The task is to find, among 12 crystals of space group Cc, a crystal whose band gap is 1.91 eV within 0.10 eV. Each candidate is calculated in turn with r2SCAN, using VASP.

Earlier calculations have provided the formation energy for every candidate. These are collected in the following table.

| candidate | formation energy (eV/atom) |
|---|---|
| AgHgAsO3 | -0.7098 |
| SiGeSnS6 | -0.4972 |
| SiGeSnTe6 | -0.0299 |
| SiGeSnO6 | -2.1958 |
| GaCuSiO4 | -1.9813 |
| GeO2 | -1.7530 |
| YNbMn2O6 | -2.7519 |
| NbVO5 | -2.7014 |
| SiGeSnSe6 | -0.3618 |
| AlGa2As3 | -0.5040 |
| Sb2TeSeS | -0.1756 |
| AgHgPS3 | -0.2067 |

Among crystals of space group Cc, a higher formation energy has mostly gone with a smaller band gap in earlier results, and this guides which candidate to try. The first candidate is SiGeSnTe6, whose band gap comes out at 0.53 eV. Since the value is too low, we choose GeO2, with a lower formation energy of -1.7530 eV/atom, and obtain 4.19 eV. Drawing a straight line through the two most recent results, we expect the target near a formation energy of -0.6796 eV/atom. The closest remaining candidate is AgHgAsO3, at -0.7098 eV/atom, which yields 1.88 eV. This is the crystal that meets the target of 1.91 eV, and we stop after three runs.